The task was to find, among 11 crystals that contain hafnium, one whose mean nearest-neighbour distance was 2.0135 Å within 0.0100 Å. Candidates were calculated one at a time with PBE+U in VASP.

The known mean atomic mass of all candidates is given below.

```json
[
  {"candidate": "SrHf2SnO6", "structure": "P4/mmm", "mean atomic mass (u)": 65.9},
  {"candidate": "RbHfCuN2", "structure": "P-4m2", "mean atomic mass (u)": 71.1},
  {"candidate": "SrHf2PbO6", "structure": "Pmm2", "mean atomic mass (u)": 74.8},
  {"candidate": "Hf3TiO8", "structure": "Pm-3m", "mean atomic mass (u)": 59.3},
  {"candidate": "Hf3GeO8", "structure": "Pm-3m", "mean atomic mass (u)": 61.3},
  {"candidate": "CsRbHf2Cu2N4", "structure": "I-42m", "mean atomic mass (u)": 75.8},
  {"candidate": "Hf2GeO6", "structure": "C222", "mean atomic mass (u)": 58.4},
  {"candidate": "Ce3HfO8", "structure": "P4/mmm", "mean atomic mass (u)": 60.6},
  {"candidate": "BaHfAl2O6", "structure": "R32", "mean atomic mass (u)": 46.6},
  {"candidate": "NaLaHf2O6", "structure": "P4/mmm", "mean atomic mass (u)": 61.5},
  {"candidate": "BaHf2SnO6", "structure": "P4/mmm", "mean atomic mass (u)": 70.9}
]
```

Among crystals that contain hafnium, earlier results had shown that the mean nearest-neighbour distance was mostly larger where the mean atomic mass was higher. We used this to pick candidates.

1. First, SrHf2SnO6 was calculated and gave 2.2375 Å.
2. Since the result was too high, we chose BaHfAl2O6, with a lower mean atomic mass of 46.6 u. It gave 2.0082 Å.

This crystal was the one sought, which ended the search.